To find the pressure at which the minimum direct gap of ZnBeS2 (P-4m2) comes to 3.03 eV (within 0.01 eV), I did a series of PBEsol calculations with Quantum ESPRESSO 7.5. Only 0, 1.5, 3 and 6 GPa are available as settings for these runs.

At 6 GPa, the first result was 2.95 eV. Because the starting run was at the edge of the settings and fell short, the candidates narrowed to one side. Running 1.5 GPa gave 3.02 eV. With that, the target of 3.03 eV is met within the tolerance, and the search is done.